The task is to find, among 9 crystals of four elements, one whose effective electron mass is 0.451 mₑ within 0.020 mₑ. Candidates are calculated one by one with PBE, using VASP 6.6.1.

Earlier calculations give the band gap of each candidate, as listed in the following table.

```
candidate	band gap (eV)
Sr2ZrSnO6 (I4/m)	3.84
Al3InSb2P2 (Pmm2)	0.42
Zn2CdHg2S5 (Imm2)	0.55
MgHg3Sn2Se8 (C2)	0.41
ZrHfGe2O8 (Cmm2)	2.31
Ba4Zr5PbO15 (Cmmm)	3.23
AlCuNCl (P3m1)	1.95
Zn2GaInO5 (P6_3/mmc)	1.16
La2ScInO6 (P4/mmm)	2.51
```

Previous results for crystals of four elements indicate that a larger band gap mostly comes with a larger effective electron mass. Candidates are chosen with this in mind.

Calculated first, MgHg3Sn2Se8 has an effective electron mass of 0.070 mₑ. Being too low, the value points to a larger band gap. Accordingly, ZrHfGe2O8 (2.31 eV) is calculated next, giving 0.450 mₑ. That matches the target of 0.451 mₑ within the tolerance, so this is the crystal that was looked for.